For ErGa3 (Cu3Au type), I want the pressure that puts the lattice parameter a at 4.08 Å, within 0.01 Å. The runs use PBEsol in VASP 6.6.1. Only the settings 0, 5, 10 and 15 GPa can be calculated here.

The run at 0 GPa comes first and gives 4.17 Å. So far the result is too high, and pressure usually shortens the lattice parameters. I therefore tried 10 GPa next and got 4.02 Å. A linear estimate from the last two runs puts the target near 6.0 GPa, so I run at 5 GPa, the closest available setting. It gives 4.08 Å. This result is within the tolerance, which ends the search after three runs.